We want the strain along [111] under uniaxial stress at which Ba2ZrSnO6 (Fm-3m) has a band gap of 3.76 eV, give or take 0.01 eV. The runs below use PBE in VASP 6.6.1. The choice is limited to -1.5, -0.75, 0, +0.75 and +1.5 %, so any answer has to be one of those.

The first run, at 0 %, gives 3.72 eV. This falls short of the target. To find out which way to move, the next run is at +1.5 %, and it comes out at 3.62 eV. A straight line through the last two runs reaches the target at about -0.60 %. The nearest available setting is -0.75 %, which gives 3.75 eV. That meets the target within the tolerance, and the search ends here.